Search over pressure for a target density of Ti4IrW3Si8 (Pm)

Calculations with PBEsol, performed in VASP 6.6.1, were used to establish at which pressure the density of Ti4IrW3Si8 (Pm) came to 8.703 g/cm³ within a tolerance of 0.020 g/cm³. The calculations were restricted to 0, 4, 8 and 12 GPa, and no other settings were available.

The first run, at 0 GPa, gave 8.525 g/cm³. The current value was too low, and because pressure raises the density, the search turned to the side this implied. At 8 GPa the result was 8.863 g/cm³.

A linear estimate from the last two runs placed the target near 4.2 GPa. The run was made at the closest available setting, 4 GPa, and gave 8.698 g/cm³. This met the target of 8.703 g/cm³ within the tolerance, and no further runs were made.

The following table records every run in the sequence in which it was carried out.

```
pressure (GPa)  density (g/cm³)
0                         8.525
8                         8.863
4                         8.698
```